# Finding the strain along [010] under uniaxial stress that gives Ti2W5 (C2/m) the wanted volume per atom

For Ti2W5 (C2/m), which strain along [010] under uniaxial stress gives a volume per atom of 16.083 Å³ within 0.008 Å³? Calculations with PET-OMat-S in UPET answer this. The calculations cover -1.6, -0.8, 0, +0.8 and +1.6 %. No other settings are available.

We begin at 0 % and get 16.172 Å³.

Current result: too high. From physics, stretching a crystal usually gives it more volume. So the search moves to -1.6 %. Result: 16.087 Å³.

This is within the tolerance. The search ends after two runs.